**Finding the thickness of a film with (10-10) faces at which ZnS (wurtzite) has the desired electron affinity**

The task is to find the thickness of a film with (10-10) faces that gives ZnS (wurtzite) an electron affinity of 3.12 eV within 0.01 eV. Each run is a PBE0@PBE calculation in GPAW. All geometries come from an earlier relaxation with PBE. Runs are restricted to the following settings: 6.7, 10, 13.3 and 16.7 Å.

Starting at 13.3 Å, the result is 3.17 eV.

That is too high, and one run does not show which way to go, so the second run is at 10 Å. It gives 3.12 eV. That meets the target within the tolerance, and the search ends there.